### The biaxial strain in the (0001) plane at which HfNb4C5 (R-3m) reaches a chosen volume per atom

At which biaxial strain in the (0001) plane does HfNb4C5 (R-3m) have a volume per atom of 11.61 Å³, within 0.03 Å³? To find out, we run r2SCAN+rVV10 calculations in VASP 6.6.1 at several settings. Calculations are available only at -1.2, 0, +1.2 and +2.4 %, so the answer has to be chosen from among these settings.

Starting at 0 %, the result is 11.41 Å³. We know that stretching a crystal usually gives it more volume. With the value so far too low, this tells us to continue with +2.4 %, and that run yields 11.79 Å³. A linear estimate based on the last two runs gives about +1.3 %. The nearest possible setting, +1.2 %, yields 11.60 Å³. Since this lies within the tolerance of the target value, we stop here, having made three runs in total.